At which strain along [111] under uniaxial stress does the uniaxial stress of CdTe (zinc blende) reach -0.274 GPa, within 0.050 GPa? We answered this with calculations using WC in Quantum ESPRESSO 7.5. The available runs are restricted to -1, -0.5, +0.5 and +1 %, and intermediate settings were not computed.

We started at +1 %, which gives 0.515 GPa. Given that more stretching needs more tensile stress, a value that is too high points toward +0.5 %, and the run there gave 0.264 GPa. By a linear estimate from the last two results the target lies near -0.57 %, so the next run was at -0.5 %, the closest available, giving -0.244 GPa. The result falls within the tolerance, so no further runs are needed. In total the search took three runs.